**Selection of crystals that contain arsenic by extinction coefficient at 589 nm**

Which of 8 crystals that contain arsenic has an extinction coefficient at 589 nm of 0.14, within 0.02? The extinction coefficient at 589 nm is calculated for one candidate at a time with HSE06 in VASP 6.6.1. The band gap of each candidate, known from earlier calculations, is listed below.

| candidate | structure | band gap (eV) |
|---|---|---|
| Mg2AsP7 | P1 | 1.086 |
| MgSiAs2 | I-42d | 1.839 |
| MgAs4 | P2_1/c | 0.695 |
| MgAs3P | Pc | 0.733 |
| ScAg2AsS4 | P2/m | 0.844 |
| MgAs2P2 | P2_1/c | 0.786 |
| Mg2HgAs2 | P3m1 | 0.445 |
| BAs | zinc blende | 1.846 |

Candidates are selected according to a trend among crystals that contain arsenic: earlier results show that a larger band gap mostly goes with a lower extinction coefficient at 589 nm.

For ScAg2AsS4, the first candidate, the extinction coefficient at 589 nm comes out as 0.61. To lower the result, BAs, with a larger band gap of 1.846 eV, is calculated next: 0.00. Since the value is too low, MgSiAs2 follows, with its smaller band gap of 1.839 eV. The result is 0.00. To raise the result, Mg2AsP7, with a smaller band gap of 1.086 eV, is calculated next: 0.10. The results so far and the search rule place the sought crystal at a band gap between 0.844 eV and 1.086 eV, but none of the remaining candidates falls in this range. The closest result, 0.10, was obtained for Mg2AsP7.